Among 12 crystals of four elements, we searched for one with an effective hole mass of 1.5 mₑ, within 0.1 mₑ, calculating the effective hole mass with r2SCAN+D3(BJ) in GPAW for one candidate at a time. The geometries were taken from an earlier relaxation with r2SCAN.

For each candidate, the band gap had been obtained in earlier calculations. These values are shown below.

```
candidate           band gap (eV)
NaAgGeS3 (P2_1)               1.8
Ga3InCd2S8 (C2)               1.5
GaInCdS4 (Ama2)               1.7
MgCdSi2As4 (I-4)              1.6
CaHClO (P6_3mc)               6.1
Al3GaSb2As2 (Amm2)            0.8
CsPbIBr2 (P4/mmm)             1.7
Al6SbAs3P2 (P3m1)             0.8
CsCdIBr2 (P4/mmm)             0.9
CsGeIBr2 (P4/mmm)             0.6
Rb2AgSbCl6 (Fm-3m)            1.6
Al3GaSbAs3 (Amm2)             0.5
```

Earlier results for crystals of four elements showed that those with a larger band gap mostly had a larger effective hole mass. This trend guided the choice of candidates.

1. For CsGeIBr2, calculated first, the effective hole mass came out as 0.1 mₑ.
2. Since the value fell short of the target, the next candidate was chosen with a larger band gap. The calculation for CaHClO (6.1 eV) yielded 1.5 mₑ.

This crystal was therefore identified as the one sought, and the search ended after two runs.